The question is at which pressure the mean nearest-neighbour distance of In2Ag4SnSb (Pmm2) reaches 2.9347 Å, within 0.0020 Å. Calculations with MACE-MPA-0 in MACE 0.3.16 are used to answer it. No settings other than 0, 1.5, 3, 4.5 and 6 GPa could be computed in this series.

A first calculation was made at 0 GPa. It gave 2.9456 Å. The present result is too high, and because pressure usually brings the atoms closer together, the appropriate side of the range is clear. The next run, at 3 GPa, returned 2.9255 Å. The last two results, joined by a straight line, indicate roughly 1.6 GPa. At 1.5 GPa, the closest setting, the result was 2.9352 Å. This result falls within the accepted tolerance around the target of 2.9347 Å. No further setting was tested.